## Search for the share of Zn replaced by Mg that gives ZnSiN2 (Pna2_1) the wanted density

The aim is to find the share of Zn replaced by Mg at which ZnSiN2 (Pna2_1) has a density of 4.90 g/cm³ (within 0.09 g/cm³), using PBEsol calculations carried out with VASP. Runs are restricted to 0, 25, 50, 75 and 100 %.

Starting at 50 %, the calculation yields 4.00 g/cm³. One value that is too low does not indicate how the setting should change, so 100 % is tried next and gives 3.13 g/cm³. Going the other way, to 25 %, yields 4.45 g/cm³.

Since the previous step helped but fell short, 0 % is tried next and gives 4.91 g/cm³. Thus 0 % is the setting sought, with 4.91 g/cm³, reached in four runs. An interpolation between the runs places the exact value of 4.90 g/cm³ at roughly 0.5 %.